At which strain along [0001] under uniaxial stress does the density of states near the Fermi level of ZrMoN2 (P-6m2) reach 0.538 states/eV per atom, within 0.006 states/eV per atom? We answer this with LDA calculations in CP2K 2026.2. Our setup supports runs at -1.2, 0, +1.2 and +2.4 % only.

Starting at 0 %, the calculation gives 0.577 states/eV per atom.

Too high, and with only one run the right direction is unclear, so we probe +1.2 %, which returns 0.538 states/eV per atom.

That is within the tolerance, which ends the search after two runs.